Selecting among crystals with the rutile structure by longitudinal speed of sound

The aim here is to find which of 10 crystals with the rutile structure has a longitudinal speed of sound of 11.6 km/s within 0.1 km/s, calculating the longitudinal speed of sound with PBEsol in the unnamed plane-wave code for one candidate at a time.

For each candidate, the mean nearest-neighbour distance is already known from previous calculations and is shown below.

| candidate | mean nearest-neighbour distance (Å) |
|---|---|
| FeF2 | 1.969 |
| MnF2 | 2.080 |
| SiO2 | 1.765 |
| NbO2 | 2.013 |
| TiO2 | 1.942 |
| CoF2 | 1.980 |
| GeO2 | 1.884 |
| Ti2N | 2.058 |
| ZnF2 | 2.027 |
| NiF2 | 1.983 |

For crystals with the rutile structure, previous results indicate that the longitudinal speed of sound is mostly lower when the mean nearest-neighbour distance is larger, and the search made use of this.

1. Starting with ZnF2, the calculation yields 5.7 km/s.
2. The value is too low, which points to a crystal with a smaller mean nearest-neighbour distance, and SiO2, whose mean nearest-neighbour distance is 1.765 Å, yields 11.6 km/s.

This is the crystal the search was looking for, so no further candidates were examined.